Picking from crystals that contain nickel the crystal closest to a target density

Question: which of 8 crystals that contain nickel has a density of 7.92 g/cm³, within 0.07 g/cm³? We calculate the density with MACE-MPA-0 in MACE 0.3.16, one candidate at a time.

The mean atomic mass is known for all candidates. Here it is:

| candidate | structure | mean atomic mass (u) |
|---|---|---|
| NiAu | WC type | 127.83 |
| Cd2Co3Ni3C2 | P4mm | 60.17 |
| VNiO3 | R-3 | 31.53 |
| Fe3NiN | Pm-3m | 48.05 |
| FeCo4Ni3 | P-4m2 | 58.46 |
| Fe4Ni | R-3m | 56.41 |
| Fe5Ni | P-3m1 | 56.32 |
| MnFe2Ni5Pd4 | Pmm2 | 73.81 |

In earlier results for crystals that contain nickel, mean atomic mass and density mostly rise together: a higher mean atomic mass, a higher density. That tells us where to look. The first crystal calculated is Cd2Co3Ni3C2. Result: 8.78 g/cm³. Above target. Next is Fe3NiN, with a lower mean atomic mass of 48.05 u. Result: 7.58 g/cm³. A linear estimate puts the required mean atomic mass at about 51.48 u. Among the remaining crystals Fe5Ni, at 56.32 u, is nearest. Its result is 7.95 g/cm³. This is the crystal that was sought, with a value matching 7.92 g/cm³.